Search over strain along [11-20] under uniaxial stress for a chosen band gap of W2Mo2Te3Se5 (P3m1)

This entry records a search over strain along [11-20] under uniaxial stress for W2Mo2Te3Se5 (P3m1). The target is a band gap of 0.257 eV, within 0.003 eV, and each run is a rev-vdW-DF2 calculation in VASP. The available runs cover -3, -2, -1 and 0 % and nothing in between.

Starting at -1 %, I obtain 0.241 eV. That is too low, and one run does not tell me which way to go, so I try -2 % next. It gives 0.251 eV. A linear estimate gives about -2.6 %. The nearest available setting is -3 %, and there the value is 0.259 eV. That is within the tolerance, so I ended the search here after three runs.